Below, the biaxial strain in its plane is varied for SnS2 (single layer) until its ionisation energy lies within 0.010 eV of 7.024 eV. The calculations were done in VASP 6.6.1 with TPSS. Keep in mind that runs exist for 0, +1, +2 and +4 % only.

A first calculation at 0 % yields 6.870 eV.

With the first run at the edge of the range and its value too low, there is just one direction left. We continue with +1 % and obtain 6.942 eV.

From a linear estimate based on the last two runs, the target should lie at about +2.1 %. Running at +2 %, the closest available setting, gives 7.006 eV.

That moved in the right direction but fell short, so we go on to +4 % and get 7.054 eV.

The target of 7.024 eV lies between the results for +2 % and +4 %, two neighbouring settings, and neither comes close enough. The best available is +2 % at 7.006 eV. Interpolating linearly between them puts the target at roughly +2.7 %.